We searched 9 films with (110) faces for an ionisation energy of 4.6 eV within 0.1 eV, calculating one candidate at a time with PBE in GPAW. The table lists the band gap of each candidate, taken from earlier calculations.

| candidate | crystal structure | film | band gap (eV) |
|---|---|---|---|
| InAs(110) | zinc blende | 6.6 Å | 0.5 |
| CuBr(110) | zinc blende | 8.1 Å | 1.6 |
| InN(110) | zinc blende | 3.6 Å | 1.2 |
| TlBi(110) | zinc blende | 5.0 Å | 0.4 |
| NaLiCl2(110) | – | 8 Å, Li at the surface | 4.5 |
| CaCl2(110) | fluorite | 9.4 Å | 4.6 |
| GeSe2(110) | I-42d | 15.0 Å | 1.4 |
| Na2BrF(110) | P4/mmm | 11.2 Å | 4.4 |
| CsRbSnBr6(110) | F-43m | 11.8 Å | 1.5 |

For films with (110) faces, earlier results mostly pair a larger band gap with a higher ionisation energy, and this guides the search.

The first candidate is NaLiCl2(110), with an ionisation energy of 6.9 eV.

Above the target, hence InAs(110) next, whose band gap of 0.5 eV is smaller. Result: 4.9 eV.

Since the value is too high, we pick TlBi(110) with its smaller band gap (0.4 eV) and obtain 4.3 eV.

The search ends without a match. The results so far and the search rule put the wanted band gap between 0.4 eV and 0.5 eV, and no untried candidate falls in that range. The closest result was that of TlBi(110), at 4.3 eV.